Matching a wanted minimum direct gap within crystals of three elements: a computational search

Using VASP 6.6.1 with SCAN+rVV10, we calculate the minimum direct gap of 10 crystals of three elements, one at a time, until one reaches 1.42 eV within 0.06 eV.

For each candidate, the volume per atom is already known from earlier calculations:

```
candidate         structure  volume per atom (Å³)
Al2GaN3                Imm2                 10.66
GaAl3As4              P-43m                 22.68
Al2GaP3                Imm2                 20.27
Ba4CaO5                I4/m                 19.49
Al5GaP6               P-4m2                 20.32
ZrSn3Se8              P-3m1                 26.43
InBiS3                  R3m                 24.00
Ba4PbO5                I4/m                 20.22
SrTiO3     cubic perovskite                 11.88
ScSiSe3               P-31m                 24.54
```

We are guided by a trend from earlier results for crystals of three elements: a larger volume per atom mostly comes with a smaller minimum direct gap.

Our first calculation, for Al5GaP6, yields 1.85 eV. The result is above the target. Next is InBiS3, with a larger volume per atom of 24.00 Å³, giving 1.38 eV. That matches the target of 1.42 eV, so this is the crystal sought.